Looking among 9 films with (11-20) faces that contain sulfur for an ionisation energy of 5.6 eV within 0.1 eV. Ionisation energy is calculated for one candidate at a time, with PBE in VASP 6.6.1. Each candidate already has a calculated mean nearest-neighbour distance, listed below.

```
candidate          crystal structure   film  mean nearest-neighbour distance (Å)
YbTlSeS(11-20)                   R3m  8.4 Å                                 2.74
NaSbSeS(11-20)                   R3m  6.1 Å                                 2.59
Zn5Te2Se2S(11-20)                R3m  8.3 Å                                 2.44
Cd3SeS2(11-20)                  P3m1  4.3 Å                                 2.51
ZnCdSeS(11-20)                   R3m  8.2 Å                                 2.41
MnCdS2(11-20)                    R3m  6.1 Å                                 2.40
Pb3TeSeS(11-20)                 P3m1  6.6 Å                                 2.79
KBiS2(11-20)                    R-3m  8.3 Å                                 2.74
Zn3Cd2TeS4(11-20)                R3m  6.1 Å                                 2.39
```

In earlier results for films with (11-20) faces that contain sulfur, the ionisation energy is mostly lower when the mean nearest-neighbour distance is larger. This is used to pick candidates. Run 1 is YbTlSeS(11-20), with ionisation energy at 5.0 eV. The result is too low, so NaSbSeS(11-20) follows, its mean nearest-neighbour distance smaller at 2.59 Å. Result 4.7 eV. With NaSbSeS(11-20) the result moved away from the target. So mean nearest-neighbour distance is not all that counts, and the search continues. Since the value was too low, Zn3Cd2TeS4(11-20) was calculated next, as its mean nearest-neighbour distance of 2.39 Å was smaller. The result was 5.6 eV. It is within tolerance, so this is the crystal sought.